I looked for the biaxial strain in the (111) plane at which the mean nearest-neighbour distance of PbTe (rock salt) hits 3.2392 Å (tolerance 0.0010 Å), using PBEsol in GPAW. Runs are only available at 0, +0.8, +1.6 and +2.4 %.

A first run at 0 % gives 3.2147 Å. So far the result is too low. Because stretching a crystal usually moves its atoms apart, the setting moves to +1.6 %, which gives 3.2308 Å.

A straight line through the last two runs reaches the target at about +2.43 %. The nearest available setting is +2.4 %, which gives 3.2391 Å. Close enough to 3.2392 Å, so that ends the search after three runs.